### Searching films that contain phosphorus for a crystal of given ionisation energy

The task is to find which of 10 films that contain phosphorus reaches an ionisation energy of 5.57 eV ±0.03 eV. Candidates are run one by one with PBEsol in VASP 6.6.1. Previous calculations provide the mean nearest-neighbour distance for each candidate, listed below.

```
candidate            crystal structure                    film  mean nearest-neighbour distance (Å)
AlInP2(110)                      I-42d                   4.0 Å                                 2.35
GaAlP2(11-20)                     P3m1                  11.5 Å                                 2.33
AlGa4As3P2(11-20)                  R3m                   7.9 Å                                 2.38
LuPO4(110)                    I4_1/amd                   4.8 Å                                 1.66
GaIn2As2P(11-20)                  P3m1                   8.3 Å                                 2.49
Al2AsP(11-20)                     P3m1                   5.9 Å                                 2.36
AlGaAsP(010)                    Pmc2_1                   6.8 Å                                 2.37
AlGa2P3(100)                     I-4m2                   3.9 Å                                 2.29
In4SbAsP2(010)                      Cm                   8.6 Å                                 2.58
Al2Ga4SbAsP4(11-20)                  –  8 Å, As at the surface                                 2.38
```

Among films that contain phosphorus, those with a larger mean nearest-neighbour distance have mostly had a lower ionisation energy in earlier results. That guides which candidate to try.

I started with AlGaAsP(010). Its ionisation energy comes out as 5.17 eV. Too low. A smaller mean nearest-neighbour distance should help, so the next candidate is AlGa2P3(100), with a mean nearest-neighbour distance of 2.29 Å. It gives 5.73 eV. A straight line through the last two results puts the target at a mean nearest-neighbour distance of about 2.31 Å. Closest among those left is GaAlP2(11-20) (2.33 Å), which gives 5.57 eV. So this one matches 5.57 eV, and the search ends here.